Using UPET with PET-MAD-S 1.6, I determine at which strain along [0001] under uniaxial stress the transverse strain of Si5Ge3Sn2 (R3m) is -0.25 %, to within 0.05 %. The protocol allows runs at -2.4, -1.2, +1.2 and +2.4 % and at no other settings.

My first calculation is at -1.2 %, with a result of 0.25 %. The last run left the value too high. Given that a crystal that is stretched in one direction usually shrinks across it, the next setting should be +2.4 %. With it I get -0.49 %. The linear estimate from the last two runs is about +1.2 %. The closest setting is +1.2 %. It gives -0.26 %. That meets the target of -0.25 % within the tolerance, and the search ends after three runs.